The question is which of 9 crystals of the AlB2 type has a lattice parameter c of 3.537 Å, within 0.030 Å. The lattice parameter c is calculated with r2SCAN in the unnamed plane-wave code, one candidate at a time.

The mean atomic mass of each candidate is already known and is listed in the following table.

| candidate | mean atomic mass (u) |
|---|---|
| MgB2 | 15.3 |
| NbB2 | 38.2 |
| ZrB2 | 37.6 |
| HfB2 | 66.7 |
| ScB2 | 22.2 |
| YSi2 | 48.4 |
| ErSi2 | 74.5 |
| YGa2 | 76.1 |
| TiB2 | 23.2 |

Earlier results for crystals of the AlB2 type show that those with a higher mean atomic mass mostly have a larger lattice parameter c, and this trend guided the choice. The search begins with TiB2, which gives 3.222 Å. The result lies below the target, and the search moves to a higher mean atomic mass. For YSi2 (48.4 u) the calculation yields 3.999 Å. A linear estimate from the two latest results places the target near a mean atomic mass of 33.4 u. The nearest remaining crystal is ZrB2 (37.6 u), which yields 3.551 Å. The calculation for ZrB2 yields 3.551 Å, in agreement with the target of 3.537 Å.